Adjusting pressure to reach a set volume per atom for Ce2ZrCoO6 (Fm-3m)

Runs with SevenNet-l3i5 in SevenNet 0.13.0 are used to locate the pressure at which the volume per atom of Ce2ZrCoO6 (Fm-3m) equals 12.218 Å³, within 0.030 Å³. Settings that can be run are limited to 0, 3, 6, 9 and 12 GPa.

Starting at 0 GPa, the result is 12.784 Å³. The value is too high. Pressure lowers the volume per atom, so the search moves to 3 GPa, which gives 12.629 Å³. A straight line through the last two runs reaches the target at about 11.0 GPa. Nearest available setting 12 GPa: 12.216 Å³. That meets the target 12.218 Å³ within tolerance. Search stopped after three runs.

All runs described above are listed below in the order they were made.

```
pressure (GPa)  volume per atom (Å³)
0                             12.784
3                             12.629
12                            12.216
```